## Crystals that contain oxygen: selection by density

Search across 14 crystals that contain oxygen. Target density: 4.8 g/cm³ ± 0.2 g/cm³. Each candidate is run with revPBE in Quantum ESPRESSO 7.5.

Known mean atomic mass for each candidate:

```
candidate                  mean atomic mass (u)
TaAlSn2O6 (P4/mmm)                           54
LaYAl2O6 (R32)                               38
SiO2 (P3_221)                                20
TiSi2O6 (C2)                                 22
SiO2 (P6_222)                                20
Mg3ZnO4 (Pm-3m)                              25
PbZrO3 (cubic perovskite)                    69
PbTiO3 (P4mm)                                61
LaYGa2O6 (P4/mmm)                            46
MgZn3O4 (Pm-3m)                              36
CdAl2O4 (spinel)                             33
Ba2HfTiO6 (Fm-3m)                            60
SiO2 (P2_13)                                 20
Ba2TiNbO6 (Fm-3m)                            51
```

The choice follows a trend seen before in crystals that contain oxygen. A higher mean atomic mass there mostly means a higher density.

The first crystal calculated is PbTiO3, with a density of 6.8 g/cm³. This is too high, so a crystal with a lower mean atomic mass comes next: LaYGa2O6, whose mean atomic mass is 46 u. It gives 6.5 g/cm³. The result is above target, so CdAl2O4, with a lower mean atomic mass of 33 u, is next. It gives 4.9 g/cm³. This crystal meets the target within tolerance. The search stops here.